Picking one of the films with (010) faces by its ionisation energy

Our goal is a crystal with an ionisation energy of 5.365 eV, within 0.100 eV, among 13 films with (010) faces. With PBEsol in VASP, we calculate one candidate at a time until we find one. The crystal structures used here had been relaxed beforehand with PBE.

The table below lists the band gap of every candidate, taken from earlier calculations.

| candidate | crystal structure | film | band gap (eV) |
|---|---|---|---|
| HfSnO4(010) | Cmmm | 6.9 Å | 2.524 |
| GeSnN2(010) | Ima2 | 7.8 Å | 1.125 |
| MgZnO2(010) | C2/m | 7.6 Å | 0.746 |
| Zn2CdSe2S(010) | Cm | 8.1 Å | 1.702 |
| TeO2(010) | P2_12_12_1 | 7.7 Å | 2.970 |
| Ga4TeSe5(010) | – | 12 Å, Te at the surface | 1.112 |
| SiGeSn(010) | Cm | 8.4 Å, H-capped | 1.099 |
| SiGe(010) | Imm2 | 5.9 Å, H-capped | 1.474 |
| ZrHfO4(010) | Pmmn | 7.2 Å | 3.553 |
| BaSeS(010) | Cc | 9.9 Å | 1.205 |
| HfSiO4(010) | Cmmm | 6.6 Å | 2.001 |
| YSc2N3(010) | Immm | 4.7 Å | 0.447 |
| SiGeO4(010) | Cmmm | 12.4 Å | 2.054 |

Among films with (010) faces, earlier results show that the ionisation energy is mostly higher when the band gap is larger, which gives us a sensible order in which to test the candidates.

1. The calculation for HfSnO4(010), our first candidate, yields 7.581 eV.
2. Too high. A crystal with a smaller band gap should bring us closer, so we try SiGeSn(010) with 1.099 eV, which gives 4.635 eV.
3. A straight line through the last two results puts the target at a band gap of about 1.452 eV. Of the candidates left, SiGe(010) is closest, at 1.474 eV. It gives 4.722 eV.
4. That falls short of the target, so we move to HfSiO4(010), which has a larger band gap of 2.001 eV. The calculation gives 7.322 eV.
5. From the last two results, a linear estimate gives a band gap of roughly 1.604 eV. Among the candidates left, Zn2CdSe2S(010) is nearest with 1.702 eV. The result is 5.834 eV.

At this point the search comes to an end without finding the crystal it was meant to find. What we have learned so far, together with the guiding rule, narrows the expected band gap to the range from 1.474 eV to 1.702 eV, but no candidate left untried has a value in that range. Of all the crystals computed, Zn2CdSe2S(010) came closest, with 5.834 eV.